**Which of the crystals of space group Pm-3m has the wanted density**

This entry searches 9 crystals of space group Pm-3m for a density of 7.18 g/cm³, within 0.20 g/cm³. Each candidate is calculated in turn with PBEsol in SIESTA 5.4.2.

Known values of mean atomic mass for the candidates:

| candidate | mean atomic mass (u) |
|---|---|
| ScSi4Sn3 | 64.2 |
| Sc3AlC | 34.8 |
| La3AlO | 91.9 |
| Cu3IO | 66.7 |
| Mn3SnC | 59.1 |
| Sc3GaO | 44.1 |
| ScIn3N4 | 55.7 |
| Cd4TeSe3 | 101.8 |
| YB6 | 22.0 |

The choice is guided by earlier results for crystals of space group Pm-3m. In these, a higher mean atomic mass mostly comes with a higher density.

Sc3GaO is calculated first. It gives 4.56 g/cm³. This is too low. A crystal with a higher mean atomic mass is next: La3AlO, with 91.9 u. It gives 6.13 g/cm³. Too low. Cd4TeSe3 is chosen next for its higher mean atomic mass of 101.8 u. The result is 7.07 g/cm³. The search ends with this crystal, after three runs. Its result is within the tolerance.